### Setting the lattice parameter a of SnSe (rock salt) through the share of Sn replaced by Ca

The aim here is to find the share of Sn replaced by Ca that gives SnSe (rock salt) a lattice parameter a of 5.9519 Å within 0.0060 Å. All calculations were done with PBEsol in SIESTA. Only 0, 25, 50, 75 and 100 % can be used as settings.

The first run, at 100 %, gives 5.8799 Å.

The value from the first run, taken at an end of the range, was too low. The settings left to try all lie on the same side of it. Of these, 50 % is next, with a result of 5.9512 Å. This is within the tolerance of the target, so I stopped the search here.